Which of 16 crystals that contain aluminium has an effective hole mass of 0.44 mₑ, within 0.03 mₑ? The effective hole mass is calculated with PW91 in VASP, one candidate at a time.

Earlier calculations already give the band gap of every candidate. Listed below.

| candidate | band gap (eV) |
|---|---|
| Al2AsP (Cm) | 1.5 |
| YScAl2N4 (C2) | 1.1 |
| AlGaS3 (R3c) | 1.4 |
| ScAlO3 (P4/mbm) | 2.2 |
| YAlAsP (Pmm2) | 0.6 |
| AlIn2N3 (Cmc2_1) | 0.9 |
| ScAlN2 (P4/mmm) | 0.7 |
| Al2O3 (R3m) | 4.1 |
| AlGa2P2N (Imm2) | 0.4 |
| ScAlN2 (P-4m2) | 2.2 |
| AlGa2As3 (I-4m2) | 0.6 |
| InAlN2 (P-4m2) | 1.0 |
| Al3In2Sb5 (R3m) | 0.3 |
| ScAlO3 (cubic perovskite) | 1.4 |
| ScAlO3 (C2/c) | 3.9 |
| AlGa3SbP3 (Pmm2) | 0.5 |

Guide for the search: among crystals that contain aluminium, the band gap and the effective hole mass have mostly risen together in earlier results, a larger band gap going with a larger effective hole mass. First candidate: AlIn2N3, effective hole mass 0.34 mₑ. Going to a larger band gap because the value is too low: YScAl2N4, band gap 1.1 eV, result 0.43 mₑ. This is the crystal sought (target 0.44 mₑ). Search stopped after two runs.